The question is at which biaxial strain in the (110) plane the strain normal to the plane of LaRu2Ge2 (I4/mmm) reaches 0.963 %, within 0.100 %. I answered it with PBE calculations in CP2K. The available settings for runs are -2, -1, +1 and +2 %, and no others.

The first run, at +1 %, gives -0.592 %. The value so far is too low. Since a crystal that is stretched in a plane usually gets thinner across it, the next run was -2 %, which gave 1.297 %. The last two runs give a linear estimate of about -1.5 %. The next run is at -1 %, the nearest setting, and gives 0.630 %. There is no setting that meets 0.963 % within the tolerance. The results for the neighbouring settings -2 % and -1 % lie on either side of it, and neither is close enough. -1 % is the closer one, at 0.630 %. Joining the two results with a straight line gives about -1.5 % for the target.

Below is each run mentioned so far, in the sequence in which it was carried out.

```
strain (%)  normal strain (%)
1                      -0.592
-2                      1.297
-1                      0.630
```